We go through 10 crystals that contain nitrogen one at a time, computing the effective hole mass with PBEsol in VASP 6.6.1, until one lands within 0.02 mₑ of 0.57 mₑ.

Earlier calculations supply the band gap of the candidates. They appear in the following table.

\begin{tabular}{lr}
\hline
candidate & band gap (eV) \\
\hline
YScInN3 (Cmmm) & 0.494 \\
InBN2 (P-4m2) & 0.771 \\
Ga6As3PN2 (P1) & 0.914 \\
YSc2InN4 (P4mm) & 0.308 \\
Ba3SrSi4N8 (Cm) & 2.850 \\
BaZrN2 (P4/nmm) & 0.933 \\
Hf2SiN4 (Imma) & 0.977 \\
Sc5GaN6 (Amm2) & 0.662 \\
GaAlN2 (Pca2\_1) & 2.989 \\
Ge3Sn3N8 (Imm2) & 0.501 \\
\hline
\end{tabular}

The choice follows a trend from earlier results: in crystals that contain nitrogen, the band gap and effective hole mass mostly rise together, so a larger band gap points to a larger effective hole mass.

First candidate: Sc5GaN6. Its effective hole mass comes out at 0.36 mₑ.

The result lies below the target. Next is BaZrN2, whose band gap is larger (0.933 eV), and it yields 0.46 mₑ.

The linear estimate from the last two results points to a band gap near 1.231 eV. The closest remaining candidate is Hf2SiN4, at 0.977 eV. Result: 0.58 mₑ.

That matches 0.57 mₑ, and the search ends with this crystal after three runs.